To answer at which strain along [100] under uniaxial stress the band gap of Ga2O3 (C2/m) reaches 3.81 eV within 0.01 eV, runs with HSE06@PBE in GPAW are carried out. Before these calculations, all structures were relaxed with PBEsol. Within this work, runs are possible at 0, +1.5, +3 and +4.5 % and at no other settings.

Starting at +3 %, the calculation gives 3.89 eV. The value is too high. Which way to move is not yet known from one run, so +1.5 % is tried next and gives 3.96 eV. According to a linear estimate from the last two runs, the target lies near +4.7 %. The closest available setting, +4.5 %, gives 3.81 eV. The tolerance is satisfied at this point, which concludes the search.